Finding the pressure that gives W4MoN5 (Cm) a chosen lattice parameter b

The aim is to find the pressure giving W4MoN5 (Cm) a lattice parameter b of 2.8491 Å, accurate to 0.0020 Å. Each run is a PBE calculation in VASP. Any answer must be taken from the settings that can actually be run, which are 0, 4, 8 and 12 GPa.

The search begins with a run at 0 GPa, giving 2.8708 Å.

The value so far is too high. Since pressure usually shortens the lattice parameters, the next run moves to 8 GPa, which gives 2.8490 Å. This meets the target of 2.8491 Å within the tolerance, so no further runs are needed.